Finding the biaxial strain in the (0001) plane at which YHSe (P-6m2) reaches a wanted density

For YHSe (P-6m2), we ask which biaxial strain in the (0001) plane gives a density of 5.597 g/cm³, with a tolerance of 0.007 g/cm³, and answer it with PBE runs in VASP. Runs can be performed at 0, +0.5, +1 and +1.5 %, but not at any intermediate setting.

Starting at +1 %, we obtain 5.506 g/cm³.

Because stretching a crystal usually lowers its density, a value that is too low points toward 0 %. That run gives 5.596 g/cm³. This matches the target of 5.597 g/cm³ within the tolerance, so the search ends.